The aim is to set the strain along [010] under uniaxial stress so that Li2PdO2 (Immm) reaches a maximum zone-centre phonon frequency without LO shift of 615.6 cm⁻¹, to within 3.0 cm⁻¹. Calculations with PBEsol in VASP are used for this. We can only run the calculations at -2.25, -1.5, -0.75 and 0 %.

To begin, we take -0.75 %. This yields 635.0 cm⁻¹. The value is above the target. To find out which way to move, we add a run at 0 %. This gives 616.1 cm⁻¹. The result falls within the tolerance. No further runs are needed.